### The strain along [1-100] under uniaxial stress that gives YScAlInO6 (R3) a chosen band gap

For YScAlInO6 (R3), the band gap depends on strain along [1-100] under uniaxial stress. The aim is a value of 3.58 eV, within 0.01 eV. The calculations are done with PBE in VASP. The settings at which a calculation may be performed are restricted to -1.5, 0, +1.5 and +3 %.

A first calculation at 0 % gives 3.68 eV. The value is above the target. The direction is not yet known. A second run at −1.5 % gives 3.72 eV. A linear estimate from the last two runs points to about +3.8 %. The run at +3 % is the nearest possible. Its value is 3.49 eV. A linear estimate puts the target near +1.2 %. The nearest setting available is +1.5 %. There the result is 3.58 eV. This result is within the tolerance. In total the search used four runs.